## Screening point defects in crystals that contain copper for a target change in volume per atom

Which of 8 point defects in crystals that contain copper has a change in volume per atom of -1.7 %, within 0.2 %? The change in volume per atom is calculated with HSEsol in the unnamed code, one candidate at a time.

The distance to the site's neighbours of each candidate is known from earlier calculations and is listed below.

```
candidate    crystal structure                      defect  mean distance to neighbours (Å)
InCuTe2                  I-42d  Ag-doped, cell of 32 atoms                            2.729
Cu3AsSe4                 I-42m                    6.67% Cd                            2.625
Cu3Pd               Cu3Au type  Au-doped, cell of 32 atoms                            2.616
GaCuSe2                  I-42d   O-doped, cell of 40 atoms                            2.281
Cu3Ge                 P6_3/mmc  Ag-doped, cell of 24 atoms                            2.664
GaCuO2                  Pna2_1                      25% Al                            1.758
Cu2AuPd6Sn3               Pmmm                      25% Ga                            2.798
BaCu6As2                P4/mmm   P-doped, cell of 36 atoms                            2.327
```

Among point defects in crystals that contain copper, those with a larger distance to the site's neighbours have mostly had a larger change in volume per atom in earlier results, and the search uses this as a guide.

First, P-doped BaCu6As2 is calculated. Its change in volume per atom is -0.6 %. With the result too high, the search turns to a smaller distance to the site's neighbours. O-doped GaCuSe2, with 2.281 Å, gives -1.8 %. This matches the target within the tolerance, so this crystal is the one sought.